### Selecting a crystal with a set minimum direct gap from crystals that contain oxygen

The search covers 11 crystals that contain oxygen and looks for a minimum direct gap of 2.43 eV within 0.20 eV. Each candidate is calculated in turn with r2SCAN in VASP 6.6.1. Geometries were relaxed with PBE in a preceding step. Known mean atomic mass for all candidates:

| candidate | mean atomic mass (u) |
|---|---|
| ZrHf2TiO8 (P2) | 52.01 |
| Pb2O3 (P2_1/c) | 92.48 |
| CaCO3 (Pnma) | 20.02 |
| SrZr2SnO6 (Amm2) | 48.48 |
| Ba2SO (P3m1) | 80.68 |
| HfSiO4 (R-3m) | 45.10 |
| La2LuAlO6 (P4/mmm) | 57.58 |
| Zr3SiGe2O12 (P2) | 35.50 |
| BaCaTi2O6 (P4mm) | 36.91 |
| BaZrO2F2 (R3m) | 49.76 |
| Y4PClO4 (C2/m) | 48.60 |

For crystals that contain oxygen, the minimum direct gap is mostly smaller where the mean atomic mass is higher, according to earlier results. The next candidate is chosen on this basis. The first candidate is Y4PClO4, with a minimum direct gap of 1.08 eV. This is too low, so the next candidate has a lower mean atomic mass: BaCaTi2O6, with 36.91 u. It gives 2.50 eV. The search stops here, since this crystal matches 2.43 eV.